I wanted to know at which strain along [1-100] under uniaxial stress the density of Ga2O3 (R-3c) would come to 6.416 g/cm³, within 0.006 g/cm³. This was worked out with r2SCAN calculations in the unnamed code. For this question, the available settings were 0, +1.5, +3 and +4.5 %, and each run used one of these values.

The first run, at +3 %, gave 6.382 g/cm³. At this point the value was too low. From physics, stretching a crystal usually lowers its density. Following this, +1.5 % was run next and gave 6.420 g/cm³. This result was close enough to the target of 6.416 g/cm³, and the search was stopped after two runs.